### Finding the strain along [0001] under uniaxial stress that gives Y2InN3 (P-3m1) a chosen volume per atom

This section asks what strain along [0001] under uniaxial stress brings the volume per atom of Y2InN3 (P-3m1) to 13.571 Å³. A tolerance of 0.010 Å³ applies, and the calculations use LDA in VASP 6.6.1. Runs can be carried out at -2, -1, 0, +1 and +2 %, and at no other setting.

The initial run is made at 0 % and gives 13.420 Å³.

The value so far is too low. It is known that stretching a crystal usually gives it more volume. The next run therefore uses +1 %, which gives 13.496 Å³.

Drawing a straight line through the two latest points places the target near +2.0 %. The run is made at +2 %, the nearest available setting, and gives 13.574 Å³.

This meets the target of 13.571 Å³ within the tolerance. Three runs were needed in total.